### Biaxial strain in the (001) plane and the volume per atom of Fe3O4 (Fd-3m)

Goal: find the biaxial strain in the (001) plane at which the volume per atom of Fe3O4 (Fd-3m) reaches 10.84 Å³, within 0.02 Å³. Calculations with PBE in VASP 6.6.1 are used to answer this. We can run at -2.4, -1.2, 0, +1.2 and +2.4 %, with nothing in between.

The search starts at +2.4 %, which gives 11.20 Å³.

Current result is too high, and stretching a crystal usually gives it more volume. That points to +1.2 %, which comes out at 11.12 Å³.

Fitting a straight line to the last pair of runs points to about −3.0 %. At −2.4 %, the nearest setting on offer, the result is 10.83 Å³.

The result at −2.4 %, 10.83 Å³, lies within the tolerance, so the search stops here after three runs.

All runs described above are listed below in the order they were made.

| strain (%) | volume per atom (Å³) |
|---|---|
| 2.4 | 11.20 |
| 1.2 | 11.12 |
| −2.4 | 10.83 |